At what pressure does Sr2Zr2Se5O (Amm2) attain a volume per atom of 25.1 Å³, to within 0.2 Å³? Calculations with PBE in VASP are used to answer this. Within this study, a crystal can be evaluated at 0, 1.5, 3 and 4.5 GPa only.

A first calculation is made at 0 GPa and returns 27.4 Å³. So far the value is too high. It is known that pressure lowers the volume per atom. The search therefore moves to 1.5 GPa, and the result is 26.0 Å³. According to a linear estimate based on the last two runs, the target should be met at about 2.5 GPa. At 3 GPa, the nearest setting that can be used, the result is 25.1 Å³. The result lies within the tolerance, so the search is concluded.